To find the biaxial strain in the (001) plane that gives VF2 (rutile) an in-plane stress of -0.69 GPa (within 0.10 GPa), we ran a series of PBE+U calculations in SIESTA 5.4.2. Only the settings -1, -0.5, +0.5 and +1 % can be used here, so any value in between has to be judged from these runs.

A first calculation at +1 % returns 1.38 GPa. The current value is too high, and more stretching needs more tensile stress. This points to +0.5 % as the next setting. The run gives 0.70 GPa. A linear estimate from the last two runs puts the target near -0.52 %. We run at -0.5 %, the closest available setting, and get -0.65 GPa. This falls inside the tolerance, so no further runs are needed. In total the search took three runs.